## Finding a crystal with a given band gap among films with (001) faces that contain oxygen

The task: among 15 films with (001) faces that contain oxygen, find one with a band gap of 4.182 eV, give or take 0.200 eV. Each candidate is calculated separately with r2SCAN, using VASP. The table below lists the mean nearest-neighbour distance of each candidate, known from earlier calculations.

| candidate | crystal structure | film | mean nearest-neighbour distance (Å) |
|---|---|---|---|
| YCrO3(001) | Pnma | 10.4 Å | 2.0115 |
| LuVO4(001) | I4_1/a | 8.2 Å | 1.8100 |
| TiGeO4(001) | P2_1/c | 7.4 Å | 1.8426 |
| SnO2(001) | Fd-3m | 6.7 Å | 2.0642 |
| Ta2ZnO6(001) | P4_2/mnm | 9.2 Å | 1.8738 |
| BaO(001) | rock salt | 8.4 Å | 2.7124 |
| ScNbO4(001) | P2/c | 7.6 Å | 1.9185 |
| Ba2PdO3(001) | Immm | 6.6 Å | 2.2831 |
| AgReO4(001) | I4_1/a | 8.5 Å | 1.8742 |
| SiO2(001) | P4_12_12 | 5.3 Å | 1.5631 |
| Ag4WO4(001) | I4/mmm | 4.8 Å | 2.1059 |
| CdO(001) | rock salt | 4.7 Å | 2.3506 |
| CaSO4(001) | Cmcm | 14.0 Å | 1.6166 |
| TaInO4(001) | P2/c | 7.8 Å | 1.9358 |
| SrWO4(001) | I4_1/a | 8.9 Å | 1.9197 |

This trend holds for films with (001) faces that contain oxygen in earlier results: a larger mean nearest-neighbour distance mostly comes with a smaller band gap. It helps us decide which candidate to try. The first candidate is TaInO4(001). Its band gap comes out as 3.172 eV. Being below the target, the result points to a smaller mean nearest-neighbour distance. For LuVO4(001) (mean nearest-neighbour distance 1.8100 Å), the calculation gave 2.917 eV. The result for LuVO4(001) moved away from the target, against the rule of thumb. So the mean nearest-neighbour distance is not all that counts here. Being below the target, the result points to a smaller mean nearest-neighbour distance. For SiO2(001) (mean nearest-neighbour distance 1.5631 Å), the calculation gave 4.050 eV. This crystal fits the target, and the search is done.